Among 10 sheets that contain indium, we looked for a minimum direct gap of 1.24 eV to within 0.04 eV, calculating one candidate at a time with PBE+D3(BJ) in Quantum ESPRESSO.

Values of mean nearest-neighbour distance for all candidates were available from earlier calculations:

```
candidate,form,mean nearest-neighbour distance (Å)
GaInS2,"turned 180°, S over S",2.445
GaInO2,single layer,2.039
InSb2S4Cl,2 layers,2.552
InTe,"turned 180°, Te over In",2.824
InSbSe3,2 layers,2.771
InSe,"turned 180°, Se over Se",2.659
InAgCl4,single layer,2.564
InS,"turned 180°, S over S",2.532
In2BrClO2,2 layers,2.302
In2S3,single layer,2.583
```

For sheets that contain indium, earlier results indicated that the minimum direct gap is mostly smaller where the mean nearest-neighbour distance is larger. The choice was guided by this. First calculated was InS, with a minimum direct gap of 1.58 eV. Since the result was too high, we chose InSbSe3, with a larger mean nearest-neighbour distance (2.771 Å). Its result was 0.83 eV. A straight line through the last two results put the target at a mean nearest-neighbour distance of about 2.640 Å. The nearest remaining candidate was InSe (2.659 Å), which gave 1.25 eV. This was the crystal we were looking for, so the search ended after three runs.